## AuBr (P4_2/ncm): biaxial strain in the (001) plane required for a given band gap

Calculations with PBE+D3 in SIESTA are used to find the biaxial strain in the (001) plane at which the band gap of AuBr (P4_2/ncm) equals 1.55 eV to within 0.01 eV. The available settings are limited to -2.4, -1.2, 0, +1.2 and +2.4 %, and no runs are possible in between.

The initial calculation is made at 0 % and returns 1.45 eV.

This is too low, and the direction is not yet known. A second run at +2.4 % gives 1.56 eV.

The search ends here, since the result is close enough to the target. Total: two runs.